# Matching a wanted surface energy among films that contain iodine

The task is to find, among 13 films that contain iodine, a crystal whose surface energy is 0.08 J/m² to within 0.01 J/m². Each candidate is calculated in turn with PBEsol, using GPAW. The following table shows the mean nearest-neighbour distance for each candidate, as obtained in earlier calculations.

| candidate | crystal structure | film | mean nearest-neighbour distance (Å) |
|---|---|---|---|
| NaI(110) | rock salt | 9.1 Å | 3.087 |
| Co2AsI(11-20) | P-6m2 | 5.4 Å | 2.326 |
| Zn2AsI(11-20) | P3m1 | 6.2 Å | 2.436 |
| Cd2PI(11-20) | P3m1 | 8.7 Å | 2.558 |
| Li3ICl2(110) | I4/mmm | 13.7 Å | 2.522 |
| In2IBr(010) | Amm2 | 4.6 Å | 3.010 |
| Cs2NaScI6(110) | Fm-3m | 12.6 Å | 3.087 |
| Cs2RbI3(110) | I4/mmm | 3.8 Å | 3.716 |
| RbI(110) | CsCl type | 15.4 Å | 3.738 |
| InI(010) | Cmcm | 18.7 Å | 3.195 |
| Cs3I2Br(110) | P4/mmm | 6.3 Å | 3.693 |
| CuI(10-10) | wurtzite | 10.9 Å | 2.535 |
| CsI(001) | rock salt | 11.4 Å | 3.795 |

For films that contain iodine, earlier results suggest that a larger mean nearest-neighbour distance mostly goes with a lower surface energy. This trend helps us decide which candidate to try next.

1. As a first candidate we take Zn2AsI(11-20), which gives 0.29 J/m².
2. Too high. A crystal with a larger mean nearest-neighbour distance should bring us closer, so we try InI(010) with 3.195 Å, which gives 0.14 J/m².
3. Since we are above the target, the next candidate should have a larger mean nearest-neighbour distance. We choose Cs3I2Br(110), whose mean nearest-neighbour distance is 3.693 Å, and get 0.13 J/m².
4. Because the value is above the target, we look for a larger mean nearest-neighbour distance and take CsI(001) (3.795 Å). Its result is 0.08 J/m².

This crystal is therefore the one we were looking for, and the search ends here.